To find which of 16 crystals of space group Pmmm that contain platinum reaches a Debye temperature of 312 K within 4 K, the candidates are calculated one after another with LAMMPS at the EAM level. As a starting point, the mean nearest-neighbour distance of every candidate is available from earlier calculations, and these values are given in the following table.

| candidate | mean nearest-neighbour distance (Å) |
|---|---|
| FePt2Mo | 2.6583 |
| Co2NiPt | 2.4997 |
| FeNi2Pt | 2.4726 |
| Fe2NiPt | 2.4974 |
| Fe6Co5Pt | 2.4466 |
| Fe3Co3Pt2 | 2.5447 |
| PdPt3 | 2.7530 |
| Co2CuPt | 2.5290 |
| Fe2Ni5Pt | 2.4922 |
| Fe3Ni5Pt4 | 2.5347 |
| FeCoNiPt | 2.5443 |
| Fe3Pd4Pt | 2.6596 |
| CoNi2Pt | 2.4901 |
| Fe2Ni2PdPt3 | 2.5971 |
| FeNiPt2 | 2.6038 |
| CoNiPdPt | 2.6078 |

The choice of candidates was guided by earlier results for crystals of space group Pmmm that contain platinum, in which a larger mean nearest-neighbour distance is mostly accompanied by a lower Debye temperature. The first calculation, for Fe6Co5Pt, returns 403 K. The value lies above the target, which points to a candidate whose mean nearest-neighbour distance is larger. For FePt2Mo, with 2.6583 Å, the result is 267 K. On a linear estimate from the two latest results, the target corresponds to a mean nearest-neighbour distance of roughly 2.5883 Å, so Fe2Ni2PdPt3 (2.5971 Å), the closest of those left, is calculated next and yields 273 K. As the result falls short of the target, the search turns to a crystal with a smaller mean nearest-neighbour distance, namely Co2NiPt (2.4997 Å), and obtains 309 K. This value matches the target of 312 K within the tolerance, so this crystal is the one sought.